## Screening crystals that contain gallium for a target band gap

The search covers 13 crystals that contain gallium. The target is a band gap of 1.7 eV with a tolerance of 0.1 eV, and each candidate is calculated singly with PBEsol in VASP 6.6.1. The mean nearest-neighbour distance of every candidate is known from earlier calculations. The following table collects these values.

| candidate | structure | mean nearest-neighbour distance (Å) |
|---|---|---|
| Ga2CdO4 | R3m | 1.961 |
| AlGa7P8 | P-4m2 | 2.356 |
| GaN | rock salt | 2.111 |
| Al3GaIn3Sb7 | R3m | 2.711 |
| GaIn3As2N2 | Pmm2 | 2.250 |
| GaInCdSe4 | P222 | 2.486 |
| AlGa2In3N6 | P31m | 1.968 |
| Ga4FeIr3 | Im-3m | 2.585 |
| Al2GaCu3O6 | C2/m | 1.873 |
| GaCuO2 | P6_3/mmc | 1.882 |
| GaIn3Sb3N | Pmm2 | 2.537 |
| Al2GaIn5Sb2N6 | Pm | 2.113 |
| GaIn2Bi3 | Imm2 | 2.797 |

Among crystals that contain gallium, a larger mean nearest-neighbour distance mostly goes with a smaller value of the band gap, according to earlier results. The search uses this relation.

The calculation begins with AlGa7P8 and yields 1.4 eV. This result is too low. A crystal with a smaller mean nearest-neighbour distance is taken next. This is GaIn3As2N2, with a mean nearest-neighbour distance of 2.250 Å, and it gives 0.0 eV. With GaIn3As2N2, the value moved away from the target instead of toward it. The mean nearest-neighbour distance does not account for everything. The search is continued. Since the result is too low, a candidate with a smaller mean nearest-neighbour distance is chosen. Al2GaCu3O6 has a mean nearest-neighbour distance of 1.873 Å and gives 1.6 eV. With this result the sought crystal is found. The search is complete.